Among 14 crystals that contain hafnium, one with a shear modulus of 26 GPa, within 5 GPa, was sought. Candidates were calculated one after another with optB88-vdW, using CP2K.

The mean nearest-neighbour distance of each candidate, known from earlier calculations, was as follows.

```
candidate         structure  mean nearest-neighbour distance (Å)
HfVN2                 P-6m2                                 2.15
Hf2Pd                I4/mmm                                 2.89
Hf3Te5Se                 R3                                 2.81
HfPtSe2S2                Pm                                 2.50
HfS2                 P6_3mc                                 2.55
Ba2HfO4              I4/mmm                                 2.27
HfZn              CsCl type                                 2.86
HfPbO3     cubic perovskite                                 2.24
HfSnSe4               P-3m1                                 2.73
HfSe2                  Pa-3                                 2.71
HfB               rock salt                                 2.42
HfTiCN               P4/mmm                                 2.21
HfSiGe                 Fdd2                                 2.70
HfSn3SeS7                Pm                                 2.59
```

In earlier results for crystals that contain hafnium, those with a larger mean nearest-neighbour distance tended to have a lower shear modulus. Candidates were chosen with this in mind. HfSn3SeS7 was calculated first. Its shear modulus was 20 GPa. The result was too low, so a crystal with a smaller mean nearest-neighbour distance was taken next: HfS2, whose mean nearest-neighbour distance is 2.55 Å. It gave 24 GPa. The crystal therefore met the requirement, and the search stopped here.